The question here is which share of Al replaced by Sc brings the density of MgZnAl4O8 (F-43m) to 4.130 g/cm³, within 0.009 g/cm³. We answer it with rigid-ion Morse calculations in LAMMPS 22 Jul 2025. The possible settings are 0, 25, 50, 75 and 100 %. Runs at other values are not an option.

At 25 %, the first calculation comes out at 4.056 g/cm³.

That lies below the target. To see which way to go, a second run is made at 0 %, and it gives 4.127 g/cm³.

That is close enough, and the search ends.